Selecting among films that contain oxygen by surface energy

Which of 10 films that contain oxygen has a surface energy of 1.038 J/m², within 0.030 J/m²? To answer this, the surface energy is calculated for one candidate at a time with PBE+D3 in SIESTA. The table below gives the mean nearest-neighbour distance of each candidate, taken from earlier calculations.

| candidate | crystal structure | film | mean nearest-neighbour distance (Å) |
|---|---|---|---|
| InCuO2(10-10) | R-3m | 3.8 Å | 1.89 |
| MgZnO2(010) | Cmmm | 11.8 Å | 1.94 |
| GeO2(0001) | P3_221 | 5.7 Å | 1.73 |
| ZnO(10-10) | wurtzite | 8.4 Å | 1.93 |
| La2O3(0001) | P-3m1 | 12.1 Å | 2.44 |
| SiGeO4(100) | Cmmm | 9.2 Å | 1.79 |
| ZnSnO3(100) | C2/m | 12.6 Å | 1.99 |
| In2O3(0001) | R-3c | 9.7 Å | 2.12 |
| SnSiO4(010) | Cmmm | 12.9 Å | 1.87 |
| CdO(110) | zinc blende | 14.6 Å | 2.19 |

The choice is guided by earlier results for films that contain oxygen: within that group, those with a larger mean nearest-neighbour distance mostly show a lower surface energy. First, In2O3(0001) is calculated, giving a surface energy of 1.326 J/m². Too high, so the search moves to a larger mean nearest-neighbour distance. CdO(110), at 2.19 Å, yields 1.100 J/m². This is too high, so the next candidate has a larger mean nearest-neighbour distance: La2O3(0001), with 2.44 Å. It gives 1.030 J/m². The search therefore ends here, after three runs, with this crystal as the answer.